### Search over biaxial strain in the (001) plane for a target volume per atom in MgSiAs2 (I-42d)

This record follows a search for the biaxial strain in the (001) plane that brings the volume per atom of MgSiAs2 (I-42d) to 23.032 Å³, within 0.020 Å³. All runs used SevenNet-l3i5+D3(BJ) in SevenNet. Calculations are available only at the following settings: -3, -1.5, 0, +1.5 and +3 %.

At −3 %, the first run gives 22.910 Å³. Given that the value is too low and that stretching a crystal usually gives it more volume, the appropriate next setting is 0 %. It yields 23.129 Å³.

From a linear estimate based on the last two runs, the target should lie at about −1.3 %. Running at −1.5 %, the closest available setting, gives 23.030 Å³. This is within the tolerance, so the search stops here.